# Looking through crystals of three elements for a given density

Here 12 crystals of three elements are checked one at a time for a density of 5.32 g/cm³, to within 0.20 g/cm³, using MACE-MPA-0+D3(BJ) in MACE.

The table below gives the mean atomic mass of each candidate, which is known beforehand.

```json
[
  {"candidate": "HfTeSe (P2/m)", "mean atomic mass (u)": 128},
  {"candidate": "Hf3SnO8 (I-42m)", "mean atomic mass (u)": 65},
  {"candidate": "BeSnAs2 (R3m)", "mean atomic mass (u)": 69},
  {"candidate": "HfBrN (R-3m)", "mean atomic mass (u)": 91},
  {"candidate": "Ga3BN4 (P-43m)", "mean atomic mass (u)": 35},
  {"candidate": "BaHgO2 (R-3m)", "mean atomic mass (u)": 92},
  {"candidate": "Al4As3P (P-43m)", "mean atomic mass (u)": 45},
  {"candidate": "SnSiO4 (P6_3mc)", "mean atomic mass (u)": 35},
  {"candidate": "HfGeO4 (Pmn2_1)", "mean atomic mass (u)": 53},
  {"candidate": "MgZn5S6 (P3m1)", "mean atomic mass (u)": 45},
  {"candidate": "Zn3CdO4 (R3m)", "mean atomic mass (u)": 47},
  {"candidate": "TaNb2P3 (Cm)", "mean atomic mass (u)": 77}
]
```

Among crystals of three elements, a higher mean atomic mass has mostly gone with a higher density in earlier results. That guides the choice here.

1. For HfTeSe, the first candidate, the calculation gives 7.90 g/cm³.
2. Since the result is too high, we turn to BaHgO2, which has a lower mean atomic mass (92 u). It gives 6.35 g/cm³.
3. Drawing a straight line through the last two results, the target should lie near a mean atomic mass of 68 u. The closest remaining candidate is BeSnAs2 (69 u), which gave 5.21 g/cm³.

Found it after three runs. The search ends.